Finding the share of Sb replaced by As that gives GaSb (zinc blende) a chosen volume per atom

For GaSb (zinc blende), I searched for the share of Sb replaced by As that gives a volume per atom of 25.36 Å³ within 0.30 Å³, using calculations with SevenNet-0 in SevenNet 0.13.0. Runs were possible only at 0, 25, 50, 75 and 100 %, so I had to choose from these values.

For a starting point I chose 50 %. This gave 26.75 Å³.

The value was above the target, but with only one run I did not know in which direction to change the setting. I therefore tried 100 % next and got 23.78 Å³.

I drew a straight line through my last two results, which crosses the target near 73 %. The nearest setting available was 75 %, giving 25.17 Å³.

Because this result is within the tolerance of the target, I did not need any further runs.